Take Sc (hcp). Which pressure gives it a c-axis product of resistivity and mean free path of 5.121 ×10⁻¹⁶ Ω m², to within 0.020 ×10⁻¹⁶ Ω m²? We'll find out by running PBE in VASP. The choices are 0, 1.5, 3 and 4.5 GPa. Those are the only settings we can run.

The first run is at 3 GPa, and it gives 5.026 ×10⁻¹⁶ Ω m². The value is too low. To see which way it moves, we need a second run. At 4.5 GPa it's 4.921 ×10⁻¹⁶ Ω m². The straight line through the last two results reaches the target near 1.6 GPa. So next is 1.5 GPa, the closest we have. That gives 5.133 ×10⁻¹⁶ Ω m². So the answer is 1.5 GPa, with 5.133 ×10⁻¹⁶ Ω m². We needed three runs to get there.